This search covers 8 crystals of space group I4/m that contain molybdenum. The goal is a formation energy of 0.4743 eV/atom, within 0.0900 eV/atom. Candidates are calculated one at a time with PBEsol in VASP 6.6.1.

The table below lists the mean nearest-neighbour distance of each candidate from earlier calculations.

\begin{tabular}{lr}
\hline
candidate & mean nearest-neighbour distance (Å) \\
\hline
Ag4Mo & 2.8312 \\
Cu4Mo & 2.4908 \\
Pd4Mo & 2.7014 \\
Li4MoH4 & 1.8292 \\
Sr2MgMoO6 & 2.0623 \\
Li4MoO4 & 1.9104 \\
Au4Mo & 2.8170 \\
Ni4Mo & 2.5007 \\
\hline
\end{tabular}

Earlier results for crystals of space group I4/m that contain molybdenum show a trend. Those with a larger mean nearest-neighbour distance mostly have a higher formation energy. We use this to choose the next candidate. Au4Mo is calculated first. Its formation energy is 0.2505 eV/atom. Too low. We move to a larger mean nearest-neighbour distance and choose Ag4Mo (2.8312 Å). The result is 0.4942 eV/atom. This crystal meets the tolerance. The search ends after two runs.